# Screening crystals that contain titanium for a wanted maximum zone-centre phonon frequency without LO shift

Among 11 crystals that contain titanium, one with a maximum zone-centre phonon frequency without LO shift of 224 cm⁻¹ (tolerance 20 cm⁻¹) is sought. Each candidate is calculated in turn with PBE in GPAW 26.7.0.

Earlier calculations give the volume per atom of each candidate:

\begin{tabular}{lrr}
\hline
candidate & structure & volume per atom (Å³) \\
\hline
TiAlCoMo & Pmmm & 14.07 \\
TiGe & P6\_3/mmc & 21.67 \\
TiSi2 & fluorite & 17.57 \\
HfTiPb2O6 & Pmm2 & 14.03 \\
HfTiC2 & P4/mmm & 11.53 \\
ZrTiGe2O6 & P4/mmm & 12.91 \\
TiTaC & P3m1 & 13.53 \\
TiCoPtMo & F-43m & 14.24 \\
TiBrCl & P4/nmm & 22.56 \\
Ti2AlGa & Pmmm & 16.01 \\
TiTaW2 & P4/mmm & 16.61 \\
\hline
\end{tabular}

For crystals that contain titanium, earlier results link a larger volume per atom mostly to a lower maximum zone-centre phonon frequency without LO shift. The next candidate is picked accordingly.

The first run, for Ti2AlGa, gives 309 cm⁻¹.

To come down, the search turns to a larger volume per atom: TiSi2 (volume per atom 17.57 Å³) yields 293 cm⁻¹.

Too high, hence TiGe, with volume per atom 21.67 Å³, which is larger. It gives 317 cm⁻¹.

Against the rule of thumb, TiGe lands further from the target. Volume per atom alone does not decide, and the search goes on. To come down, the search turns to a larger volume per atom: TiBrCl (volume per atom 22.56 Å³) yields 221 cm⁻¹.

The answer is TiBrCl, at 221 cm⁻¹, found in four runs.